The task is to find, among 10 crystals of three elements, a crystal whose maximum zone-centre phonon frequency without LO shift is 211.70 cm⁻¹, to within 20.00 cm⁻¹. Each candidate is calculated in turn with MACE-MPA-0 in MACE. Earlier calculations already give the bulk modulus of each candidate, as listed in the table below.

```json
[
  {"candidate": "Zr3Mo2Si3 (P6_3/mcm)", "bulk modulus (GPa)": 173.44},
  {"candidate": "In7Ag4Sn (P-43m)", "bulk modulus (GPa)": 43.27},
  {"candidate": "LuNbC2 (R-3m)", "bulk modulus (GPa)": 220.04},
  {"candidate": "CoPtSi2 (Pmc2_1)", "bulk modulus (GPa)": 187.06},
  {"candidate": "CoNi2Mo2 (I4mm)", "bulk modulus (GPa)": 206.63},
  {"candidate": "LaTlS2 (R-3m)", "bulk modulus (GPa)": 39.09},
  {"candidate": "Cu5PtSn6 (C2/m)", "bulk modulus (GPa)": 75.93},
  {"candidate": "HfW5N6 (P-31m)", "bulk modulus (GPa)": 437.99},
  {"candidate": "Zn3N2O8 (P2_1/c)", "bulk modulus (GPa)": 82.78},
  {"candidate": "GaBP2 (R3m)", "bulk modulus (GPa)": 95.38}
]
```

Since earlier results for crystals of three elements show that a higher bulk modulus mostly goes with a higher maximum zone-centre phonon frequency without LO shift, we can use the bulk modulus to guide the choice.

Our first choice is In7Ag4Sn, and its maximum zone-centre phonon frequency without LO shift turns out to be 129.20 cm⁻¹.

Below the target: a higher bulk modulus is needed, and Zn3N2O8, at 82.78 GPa, gives 948.36 cm⁻¹.

This is above the target. A lower bulk modulus should help. Cu5PtSn6 has a bulk modulus of 75.93 GPa, and its result is 202.73 cm⁻¹.

This crystal therefore meets the target, and the search stops after three runs.